### Finding the biaxial strain in the (001) plane that gives Si2CN4 (Aea2) the wanted in-plane stress

The question addressed here is at which biaxial strain in the (001) plane the in-plane stress of Si2CN4 (Aea2) reaches 4.23 GPa, within 0.70 GPa, and calculations with UPET at the PET-OMAD-S level are used to answer it. Because runs can be performed only at -2, -1, +1 and +2 %, the discussion that follows is confined to these settings.

The opening run is made at −2 % and returns −5.42 GPa.

The result so far was too low, and since more stretching needs more tensile stress, the next run used +1 %, which gave 3.91 GPa. As this result falls within the tolerance around the target of 4.23 GPa, the search stopped at this point.